## The uniaxial stress of YAl2Ga4InN8 (Pm) as a function of strain along [100] under uniaxial stress

To pin down the strain along [100] under uniaxial stress at which YAl2Ga4InN8 (Pm) had a uniaxial stress of 2.659 GPa, within 0.500 GPa, a series of PBEsol runs was made in VASP. Only a fixed set of settings was available for the simulations: -2.4, -1.2, +1.2 and +2.4 %.

At -2.4 %, the starting point, the result was -5.095 GPa.

The value so far was too low. Since more stretching needs more tensile stress, the next run used +1.2 %, which gave 2.567 GPa.

This result fell within the tolerance, so no further runs were needed. In all, the search took two runs.